MgZn3O4 (Amm2): finding the share of Zn replaced by Cd for a given density

Question: at which share of Zn replaced by Cd does the density of MgZn3O4 (Amm2) reach 5.55 g/cm³, within 0.04 g/cm³? Calculations with r2SCAN in VASP 6.6.1 answer it. Runs can be made only at 0, 33.3, 66.7 and 100 %. Settings in between cannot be run.

First run: 0 %, giving 4.77 g/cm³. A value that is too low at an end setting leaves one direction open. The search takes that direction. 33.3 % gives 5.10 g/cm³. Draw a straight line through the last two results. It meets the target at roughly 79 %. Next run: 66.7 %, giving 5.36 g/cm³. By a linear estimate the target lies near 91 %. The nearest setting available is 100 %. Result: 5.57 g/cm³. The result is close enough to the target 5.55 g/cm³. No further run is needed.